Calculations with PBE, performed in SIESTA, are used to determine the biaxial strain in the (10-10) plane at which Rh2O3 (R-3c) attains an effective hole mass of 2.25 mₑ, within 0.01 mₑ. Results may be obtained at 0, +0.5, +1 and +1.5 %, but not at intermediate or other settings.

The initial run is made at 0 % and gives 2.18 mₑ. The value from the first run was too low, and that run already used an extreme setting. So the search can only go one way. +1 % comes next and gives 2.29 mₑ.

The straight line through the two most recent points crosses the target at about +0.64 %. A run at +0.5 %, the nearest available setting, gives 2.25 mₑ. As this is within the tolerance of the target value, no further runs were made. The search required three runs.

The runs described above are listed in the following table in the order in which they were carried out.

```
strain (%)  hole mass (mₑ)
0                     2.18
1                     2.29
0.5                   2.25
```